Using PBEsol in SIESTA 5.4.2, I calculate the maximum zone-centre phonon frequency without LO shift of 10 crystals of space group I-4m2 one at a time until one reaches 345.4 cm⁻¹ within 10.0 cm⁻¹.

The mean atomic mass of all candidates is known beforehand. It is given in the following table.

| candidate | mean atomic mass (u) |
|---|---|
| HfNbO4 | 56 |
| KScF4 | 27 |
| Al3As2P | 44 |
| Ge4C | 61 |
| SrZnAu5 | 163 |
| ScTaSi2O8 | 34 |
| AlGa2Sb3 | 89 |
| GaSb2P3 | 68 |
| In3As2P | 88 |
| Ga3As2P | 65 |

In earlier results for crystals of space group I-4m2, the maximum zone-centre phonon frequency without LO shift mostly went down when the mean atomic mass went up. This guides the search.

The search begins with SrZnAu5. Its maximum zone-centre phonon frequency without LO shift is 206.8 cm⁻¹. Since this falls short, the next candidate should have a lower mean atomic mass. I choose AlGa2Sb3, at 89 u, and get 331.1 cm⁻¹. The straight line through the last two results crosses the target at a mean atomic mass near 80 u. The nearest candidate still open is In3As2P, with 88 u, and its result is 301.4 cm⁻¹. The result for In3As2P moved away from the target, against the rule of thumb, so the mean atomic mass is not all that counts. I continue the search. We are below the target, so the next crystal should have a lower mean atomic mass. GaSb2P3 fits, with 68 u, and gives 341.7 cm⁻¹. This crystal meets the target, and I end the search.